### Search among crystals that contain carbon for a target minimum direct gap

Which of 12 crystals that contain carbon has a minimum direct gap of 4.405 eV, within 0.100 eV? The minimum direct gap is calculated with WC in GPAW, one candidate at a time. The table below lists the mean nearest-neighbour distance of each candidate, taken from earlier calculations.

| candidate | mean nearest-neighbour distance (Å) |
|---|---|
| SnC (zinc blende) | 2.1777 |
| HfSi3C4 (Amm2) | 1.9233 |
| NaCSN (R3m) | 1.6426 |
| ZnCO3 (R-3c) | 1.4521 |
| SiC (zinc blende) | 1.8903 |
| Ca2C (antifluorite) | 2.6928 |
| Mg2C (antifluorite) | 2.3502 |
| Be2C (antifluorite) | 1.8771 |
| SnC (P3m1) | 2.1759 |
| Si5SnC6 (P31m) | 1.9075 |
| TiSi3C4 (Amm2) | 1.9059 |
| GeC (zinc blende) | 1.9843 |

Earlier results for crystals that contain carbon show that those with a larger mean nearest-neighbour distance mostly have a smaller minimum direct gap, and this guides the choice.

1. Starting with GeC, the minimum direct gap comes out as 3.320 eV.
2. Too low. Next comes SiC, whose mean nearest-neighbour distance is smaller at 1.8903 Å, and it gives 4.471 eV.

The search is complete, since this crystal's result is within the tolerance.